Finding a match in ionisation energy among films with (10-10) faces that contain sulfur

Among 13 films with (10-10) faces that contain sulfur, I looked for one with an ionisation energy of 4.624 eV, give or take 0.060 eV. Each candidate was calculated separately with PBEsol in Quantum ESPRESSO.

The table below lists the band gap of each candidate, as known from earlier calculations.

| candidate | crystal structure | film | band gap (eV) |
|---|---|---|---|
| Pb6SeS5(10-10) | P-3m1 | 7.3 Å | 0.90 |
| Pb3SeS2(10-10) | P-3m1 | 3.7 Å | 0.73 |
| MgPb3S4(10-10) | R-3m | 3.5 Å | 0.18 |
| CdS(10-10) | wurtzite | 14.3 Å | 1.31 |
| CdHgS2(10-10) | P6_3mc | 10.8 Å | 0.62 |
| Cd3Te2S(10-10) | – | 12 Å, S at the surface | 1.00 |
| Cd4Se3S(10-10) | – | 15 Å, S at the surface | 1.04 |
| HgS(10-10) | wurtzite | 14.4 Å | 0.25 |
| NaS(10-10) | P-62m | 11.0 Å | 0.16 |
| Zn3Te2S(10-10) | – | 11 Å, S at the surface | 1.36 |
| CdPbS2(10-10) | R-3m | 4.6 Å | 1.37 |
| LiNbS2(10-10) | P6_3/mmc | 5.8 Å | 0.15 |
| Zr2HfS6(10-10) | P-3m1 | 8.1 Å | 0.78 |

Earlier results for films with (10-10) faces that contain sulfur show that a larger band gap mostly goes with a higher ionisation energy, so that's a useful guide for picking the next candidate.

The first candidate is Cd4Se3S(10-10), and its ionisation energy comes out at 5.781 eV. Too high. Moving to a smaller band gap, the next candidate is HgS(10-10) (0.25 eV), which gives 5.479 eV. Since the result is above the target, I picked a crystal with a smaller band gap, LiNbS2(10-10) with 0.15 eV, and got 4.666 eV. This crystal fits 4.624 eV, which means the search is over after three runs.